The aim of this search is the strain along [111] under uniaxial stress that brings the density of IrSb3 (Im-3) to 9.181 g/cm³ within 0.007 g/cm³. All runs use r2SCAN in VASP. Runs are possible only at -1.6, -0.8, 0, +0.8 and +1.6 %, so the answer has to come from these settings.

At +0.8 % I get 9.092 g/cm³.

The value so far was too low. Since stretching a crystal usually lowers its density, I moved to 0 %, on the side this points to, and obtained 9.127 g/cm³.

A straight line through the last two runs reaches the target at about -1.23 %. The nearest available setting is -1.6 %, which gives 9.194 g/cm³.

The runs at -1.6 % and 0 % lie on either side of the target. At -0.8 %, between the two, I get 9.160 g/cm³.

The search stops here without success. Between the neighbouring settings -1.6 % and -0.8 %, the result passes the target of 9.181 g/cm³, but neither of them comes within the tolerance. Of the two, -1.6 % is closer, giving 9.194 g/cm³. Linear interpolation between their results puts the target at about -1.29 %.